## The biaxial strain in the (11-20) plane that gives In2S3 (R-3c) a chosen mean nearest-neighbour distance

Runs with PBEsol in GPAW 26.7.0 determine the biaxial strain in the (11-20) plane at which In2S3 (R-3c) has a mean nearest-neighbour distance of 2.5593 Å, within 0.0010 Å. Runs are possible at -1.5, 0, +1.5 and +3 % only.

Starting at 0 %, the calculation gives 2.5545 Å. So far the result is too low, and stretching a crystal usually moves its atoms apart. The next run therefore uses +3 % and yields 2.5594 Å. The value falls within the tolerance of the target, which ends the search. An interpolation between the runs puts the exact value of 2.5593 Å near +2.94 %.